### Finding the strain along [11-20] under uniaxial stress at which WMoSe4 (P-3m1) reaches the wanted volume per atom

Goal: the strain along [11-20] under uniaxial stress at which the volume per atom of WMoSe4 (P-3m1) reaches 20.349 Å³, within 0.010 Å³. Calculations with MACE-MPA-0+D3(BJ) in MACE 0.3.16 answer this. The available settings are limited to -1.5, -1, -0.5 and 0 %.

Starting at 0 % gives 20.482 Å³. The value so far is too high. Since stretching a crystal usually gives it more volume, the next run used -0.5 %, which gave 20.416 Å³. By a straight line through the last two points, the target lies near -1.01 %. At -1 %, the closest available, the result is 20.352 Å³. That lies within tolerance of the target of 20.349 Å³. The search ends after three runs.